This search runs through 10 crystals that contain lead to find a volume per atom of 26.5 Å³, allowing 0.7 Å³. Calculations with LDA in SIESTA 5.4.2 are done for one crystal at a time.

Listed below is the mean atomic mass, already available, for each candidate.

| candidate | structure | mean atomic mass (u) |
|---|---|---|
| Ba2PbAs2 | Cmc2_1 | 126 |
| TiSnPb2O6 | Fm-3m | 68 |
| ZrHfPb2O6 | R3m | 78 |
| BaSrPb2S6 | I-42m | 83 |
| SrPb3S4 | Pm-3m | 105 |
| SrPbO2 | P4mm | 82 |
| TaPb2BiO6 | Pmm2 | 90 |
| CdPbTe2 | P3m1 | 144 |
| PbSe | Cmcm | 143 |
| PbZrO3 | R3m | 69 |

Among crystals that contain lead, a higher mean atomic mass has mostly gone with a larger volume per atom in earlier results. The choice of candidates follows this.

Starting with TiSnPb2O6, the result is 12.6 Å³. The result falls short of the target. The next candidate should have a higher mean atomic mass, and SrPb3S4, at 105 u, is chosen. It yields 25.5 Å³. This is too low, so a crystal with a higher mean atomic mass is next: Ba2PbAs2, with 126 u. It gives 32.2 Å³. The search ends without a match. From the results so far and the rule guiding the search, the wanted crystal should have a mean atomic mass between 105 u and 126 u. None of the untried candidates falls in that interval. The closest result was that of SrPb3S4, at 25.5 Å³.